We search 13 crystals that contain nickel for a Debye temperature of 251.72 K, with a tolerance of 9.00 K. Candidates are calculated one by one using PET-OMat-S in UPET 0.3.1. For guidance we use the mean atomic mass, which is known for all candidates:

<table>
<tr><th>candidate</th><th>structure</th><th>mean atomic mass (u)</th></tr>
<tr><td>Ni3Pd2IrSi3</td><td>Amm2</td><td>73.9</td></tr>
<tr><td>MnFeCo3Ni3</td><td>P-4m2</td><td>58.0</td></tr>
<tr><td>Al3CoNiRh</td><td>P4mm</td><td>50.2</td></tr>
<tr><td>NiAuPd2</td><td>P3m1</td><td>117.1</td></tr>
<tr><td>Al3Ni2Rh</td><td>P4/mmm</td><td>50.2</td></tr>
<tr><td>Al5CoNi3Ru</td><td>Amm2</td><td>47.1</td></tr>
<tr><td>MnFeNiPd</td><td>Pmmm</td><td>69.0</td></tr>
<tr><td>MnFe6NiPt2</td><td>P4mm</td><td>83.9</td></tr>
<tr><td>NiCuAgSn</td><td>Pmmm</td><td>87.2</td></tr>
<tr><td>FeCoNiPt</td><td>Pmmm</td><td>92.1</td></tr>
<tr><td>Li4NiPdAs4</td><td>C2/m</td><td>49.3</td></tr>
<tr><td>NiCuRh</td><td>P3m1</td><td>75.0</td></tr>
<tr><td>MnFe3Ni2Pt2</td><td>Pmmm</td><td>91.3</td></tr>
</table>

The search is guided by earlier results for crystals that contain nickel: where the mean atomic mass is higher, the Debye temperature is mostly lower.

Starting with MnFeCo3Ni3, we get 456.48 K.

This is too high, so the next candidate has a higher mean atomic mass: NiAuPd2, with 117.1 u. It gives 245.83 K.

The search ends with this crystal, which meets the target after two runs.